We look for a crystal with an ionisation energy of 4.60 eV, give or take 0.03 eV, among 12 films that contain indium. The ionisation energy is computed for one candidate after another, with PBE in CP2K 2026.2.

We already have the band gap for all candidates from earlier calculations. Here they are:

| candidate | crystal structure | film | band gap (eV) |
|---|---|---|---|
| AgInTe2(110) | I-42d | 4.5 Å | 1.51 |
| YScInN3(010) | Imm2 | 4.7 Å | 1.40 |
| ScAlIn2N4(010) | Cm | 5.2 Å | 0.73 |
| Ga5In3As2N10(11-20) | – | 8 Å, As at the surface | 1.20 |
| InN(110) | zinc blende | 5.4 Å | 0.59 |
| In3Sb2As(010) | Imm2 | 6.8 Å | 0.43 |
| In2PN(11-20) | P3m1 | 3.9 Å | 1.51 |
| InAuTe2(11-20) | R3m | 9.3 Å | 0.78 |
| In5As2P3(100) | Imm2 | 8.6 Å | 1.07 |
| NbInO4(001) | P2/c | 5.2 Å | 2.48 |
| Al2GaInN4(100) | I-4 | 4.6 Å | 0.53 |
| AlInCu2O4(010) | C2/m | 7.7 Å | 0.16 |

For films that contain indium, earlier calculations suggest that the band gap and the ionisation energy tend to rise together: a larger band gap mostly means a higher ionisation energy. That guides which candidate to try. Our first calculation is for In2PN(11-20) and gives 5.38 eV. The result is too high, so the next band gap should be smaller. InAuTe2(11-20) has 0.78 eV. It gives 5.00 eV. The value lies above the target, and Al2GaInN4(100), whose band gap of 0.53 eV is smaller, is tried next. The result is 4.63 eV. That fits the target of 4.60 eV, so this crystal is the answer.